Among 12 crystals that contain sulfur, a crystal with a band gap of 1.47 eV, within 0.06 eV, was sought. Candidates were calculated one after another with LAK in VASP. The structures used here had previously been relaxed with r2SCAN+D3(BJ). The table below gives the mean atomic mass of every candidate, which was known beforehand.

```
candidate,structure,mean atomic mass (u)
MoSnSeS3,P3m1,64.97
HfSnTe3S,Pm,118.68
HfTiS6,Pm,52.34
ReSnTe2S2,Pmn2_1,104.04
HfS2,CdI2 type,80.87
Zr2HfSnS8,Cm,61.34
ZrHfSnS6,P3m1,64.53
W2SeS3,Imm2,90.47
W2Sn2SeS7,Pm,75.71
H5C9SClO,P-1,11.57
Hf2TiS6,C2/m,66.36
Sn2Te3S,Cm,108.71
```

Earlier results for crystals that contain sulfur showed that those with a higher mean atomic mass mostly had a smaller band gap, and this guided the choice of candidates. The search began with MoSnSeS3, which gave 0.30 eV. This was too low, so a crystal with a lower mean atomic mass was tried next: H5C9SClO, with a mean atomic mass of 11.57 u. It gave 1.50 eV. This crystal met the target within the tolerance, which concluded the search after two runs.